The search covers 15 crystals of two elements. Goal: a maximum zone-centre phonon frequency without LO shift of 263.55 cm⁻¹, within 10.00 cm⁻¹. Each candidate is run separately with PET-OMat-S in UPET 0.3.1.

Known in advance, the mean atomic mass of each candidate is listed below:

```
candidate   structure  mean atomic mass (u)
Al5Cu            Pmmn                  33.1
Ru6W           I4/mmm                 112.9
Co4Ag              C2                  68.7
Si7Ge            Amm2                  33.7
Sr4Sn3          I-43d                 100.9
Ni5B           I4/mmm                  50.7
Al3Au      Cu3Au type                  69.5
Nb4W3             R3m                 131.9
In3Fe        P4_2/mnm                 100.1
PdSi           P4/nmm                  67.3
InPd          WC type                 110.6
Li3Cu      Cu3Au type                  21.1
NiRu           P4/mmm                  79.9
AlP              Pa-3                  29.0
PtRh7            Fmm2                 114.4
```

In earlier results on crystals of two elements, mean atomic masses and maximum zone-centre phonon frequencies without LO shift mostly move in opposite directions: a higher mean atomic mass, a lower maximum zone-centre phonon frequency without LO shift. That guides the choice.

To begin, Sr4Sn3 was calculated. It gives 118.05 cm⁻¹.

Too low. A crystal with a lower mean atomic mass comes next: PdSi, at 67.3 u. It gives 328.73 cm⁻¹.

Joining the last two results by a straight line points to a mean atomic mass of roughly 77.7 u. NiRu lies nearest with 79.9 u and yields 230.86 cm⁻¹.

The last two points suggest, on a straight line, a mean atomic mass of about 75.7 u. With 69.5 u, Al3Au is the closest remaining choice, giving 277.13 cm⁻¹.

The search ends without a match. Judging by the results so far and the rule behind the search, the wanted crystal should have a mean atomic mass between 69.5 u and 79.9 u. None of the untried candidates falls in that range. The closest result was that of Al3Au, at 277.13 cm⁻¹.